The question addressed here is which of 9 crystals of four elements has a formation energy of -1.885 eV/atom, within 0.080 eV/atom. The formation energy is calculated with r2SCAN+rVV10 in the unnamed code for one candidate at a time.

The table below gives the mean nearest-neighbour distance of the candidates, taken from earlier calculations.

```
candidate    structure  mean nearest-neighbour distance (Å)
TaInGe2O6       P4/mmm                               2.1117
Ga8Te2Se3S3       P3m1                               2.4412
NbMoSe3S          Pmm2                               2.5034
Sr3MgFe2O6      P4/mmm                               2.1383
GaCu2Ag4Sn        Amm2                               2.7519
Y7ScIn4N12      I4/mmm                               2.3638
Sr2ZrNbO6       P4/mmm                               2.1964
Hf3Ge3N4O6        Amm2                               1.9411
CdSn2Se2S         P3m1                               2.8676
```

For crystals of four elements, earlier results indicate that a larger mean nearest-neighbour distance mostly comes with a higher formation energy. This relation is used to direct the search.

The first candidate is CdSn2Se2S, and its formation energy is calculated to be -0.522 eV/atom.

Since this is too high, a crystal with a smaller mean nearest-neighbour distance is taken next: Ga8Te2Se3S3, with a mean nearest-neighbour distance of 2.4412 Å, which gives -0.619 eV/atom.

With the value too high, the next choice is TaInGe2O6, which has a smaller mean nearest-neighbour distance of 2.1117 Å and gives -1.583 eV/atom.

A straight line through the last two results puts the target at a mean nearest-neighbour distance of about 2.0085 Å. Among the remaining candidates, Hf3Ge3N4O6 comes nearest, with 1.9411 Å, and it gives -1.874 eV/atom.

This crystal is therefore the one that was sought, and the search ends here.